### Finding the right pressure for a target density of Ag (fcc)

The question here: at what pressure does the density of Ag (fcc) reach 12.39 g/cm³, within 0.10 g/cm³? We answer it with r2SCAN calculations in the unnamed code. Calculations can be done at -2, -1, 0, 0.9, 2.1, 4.5, 9, 15, 22.5 and 30 GPa and at no other settings.

A first run at 0 GPa comes out at 10.36 g/cm³. So far the result is too low. We know that pressure raises the density. That points us to 9 GPa, and this run gives 11.13 g/cm³. The last two runs, joined by a straight line, point to roughly 23.73 GPa. We take 22.5 GPa, the nearest option, which gives 11.98 g/cm³. A linear estimate from the last two points puts the target near 29.01 GPa, so we run at 30 GPa, the closest setting, and get 12.36 g/cm³. That is within the tolerance, so the search ends here after four runs.